# Finding the thickness of a film with (0001) faces that gives MoSi2 (P6_222) a chosen surface energy

This search uses PET-OMat-S in UPET 0.3.1 to find the thickness of a film with (0001) faces at which MoSi2 (P6_222) reaches a surface energy of 1.884 J/m² within 0.010 J/m². The available settings are 4.4, 6.6, 8.8 and 11 Å. Any answer therefore has to be one of these values.

At 11 Å, the starting point, the calculation yields 1.669 J/m². With the starting setting at one extreme and its result too low, the remaining options all lay in one direction. Following that direction, 8.8 Å was run next and gave 1.706 J/m². We moved in the right direction but stopped short of the target. Going on to 6.6 Å gives 1.797 J/m². That was a step the right way, yet too small. The next run is further on, at 4.4 Å, and it yields 1.885 J/m². That is close enough to the target of 1.884 J/m², and no further runs were needed. In total the search took four runs.